This entry records the search for a crystal, among 12 crystals of three elements, with a minimum direct gap of 1.0 eV, within 0.1 eV. The minimum direct gap is calculated with r2SCAN in the unnamed code, one candidate at a time. The following table lists the volume per atom of the candidates, taken from previous calculations.

| candidate | volume per atom (Å³) |
|---|---|
| GaIn4As5 (Cm) | 27.270 |
| Pb4SeS3 (R-3m) | 27.332 |
| CdHg2S3 (Imm2) | 25.816 |
| AlIn2N3 (C2/m) | 11.352 |
| Na2NiO2 (Immm) | 12.132 |
| Mg3ZnS4 (Cmmm) | 17.276 |
| LaRhO3 (Pnma) | 12.535 |
| CaHfN2 (I4_1/amd) | 12.879 |
| YGa3O6 (R3) | 10.631 |
| ScB3N4 (P-43m) | 7.798 |
| ZnCd2S3 (P3m1) | 23.372 |
| NaNbSe3 (R3c) | 24.980 |

Previous results for crystals of three elements suggest that the minimum direct gap is mostly smaller when the volume per atom is larger, and the candidates are chosen accordingly.

Pb4SeS3 is taken as the starting candidate, and its minimum direct gap is found to be 0.7 eV. This lies below the target. With its smaller volume per atom of 25.816 Å³, CdHg2S3 is calculated next and gives 0.3 eV. With CdHg2S3, the value departs from the target rather than approaching it, so the volume per atom cannot be the sole guide. The search is continued. With the value too low, ZnCd2S3 is chosen next for its smaller volume per atom of 23.372 Å³. The calculation returns 1.7 eV. The straight line defined by the last two results meets the target at a volume per atom of approximately 24.594 Å³. The next calculation is therefore for NaNbSe3, whose volume per atom of 24.980 Å³ is the closest available, and it gives 1.0 eV. The deviation from the target is within the tolerance, which identifies this crystal as the one sought.